**Search over biaxial strain in the (10-10) plane for a target Fermi velocity of PtTe2 (CdI2 type)**

Runs with PBEsol in CP2K 2026.2 were carried out on PtTe2 (CdI2 type) to find the biaxial strain in the (10-10) plane that gives a Fermi velocity of 5.704 ×10⁵ m/s, within 0.005 ×10⁵ m/s. The runs are limited to -1.5, -1, -0.5 and 0 %, and no other settings can be calculated.

A first run was made at −1 %, giving 5.667 ×10⁵ m/s. This value is too low, and from a single run the direction of the correction cannot be told, so a second run was made at −1.5 %. It gave 5.707 ×10⁵ m/s.

The value is accepted, since it falls within the tolerance of the target. The search ends after two runs. From interpolation between the runs, exactly 5.704 ×10⁵ m/s is estimated to occur at about −1.462 %.